The lattice parameter a of Mg2C (antifluorite) as a function of share of Mg replaced by Be

Calculations with PET-MAD-S 1.6, done in UPET 0.3.1, are used to find the share of Mg replaced by Be at which the lattice parameter a of Mg2C (antifluorite) comes to 5.43 Å, within a tolerance of 0.06 Å. For reference, the available settings are 0, 25, 50, 87.5 and 100 %, and no others.

Starting at 87.5 %, the calculation gives 4.49 Å. This is too low. One run does not show which way to go, so a second run is made at 100 %. It gives 4.33 Å.

A linear estimate from the last two runs puts the target near 14 %. The closest setting that can be used is 25 %, and it gives 5.21 Å. A linear estimate based on the two most recent runs points to about 6 %. Running at the nearest setting, 0 %, gives 5.44 Å. With this, the target of 5.43 Å is reached within the tolerance, and no further runs are needed.